An ionisation energy of 7.892 eV, to within 0.070 eV, is wanted from among 14 sheets that contain chlorine. The ionisation energy is worked out in VASP 6.6.1 with PBE+D3(BJ), one crystal at a time. Each candidate has a known band gap from earlier calculations. They are as follows.

| candidate | form | band gap (eV) |
|---|---|---|
| NaBiCl4 | 2 layers | 2.8 |
| TiCdCl6 | single layer | 2.0 |
| MgZnCl4 | 3 layers | 4.4 |
| BiClO | single layer | 2.8 |
| LiBiCl4 | 2 layers | 2.9 |
| Cd2HgCl6 | 2 layers | 2.7 |
| GaTeCl | 3 layers | 2.2 |
| MgCl2 | single layer | 6.1 |
| CuCl | 3 layers | 2.3 |
| TiNiCl6 | 2 layers | 1.3 |
| MgCd2Cl6 | 3 layers | 3.9 |
| BiSbCl6 | single layer | 2.9 |
| YScCl6 | single layer | 4.2 |
| LiGaCl4 | 3 layers | 3.3 |

For sheets that contain chlorine, earlier results link a larger band gap with a higher ionisation energy in most cases. That trend steers the choice of candidate.

Starting with YScCl6, the result is 8.218 eV. Too high. The next candidate should have a smaller band gap, so MgCd2Cl6 (3.9 eV) is tried. It gives 7.927 eV. That result meets the target of 7.892 eV, and the search stops after two runs.